To determine the strain along [110] under uniaxial stress that gives ZnS (zinc blende) a volume per atom of 19.75 Å³ (within 0.02 Å³), I performed calculations with WC in SIESTA. Calculations are available only at the following settings: 0, +1, +2 and +3 %.

The first run, at 0 %, gives 19.65 Å³. The value so far is too low. Since stretching a crystal usually gives it more volume, I move to +1 %, which gives 19.72 Å³. That step was in the right direction but too short. The next run, further on at +2 %, gives 19.80 Å³. No setting meets the tolerance. The target of 19.75 Å³ lies between the results for +1 % and +2 %, two neighbouring settings, but neither comes close enough. The nearer of the two is +1 %, with 19.72 Å³, and a straight line between the two results reaches the target at about +1.4 %.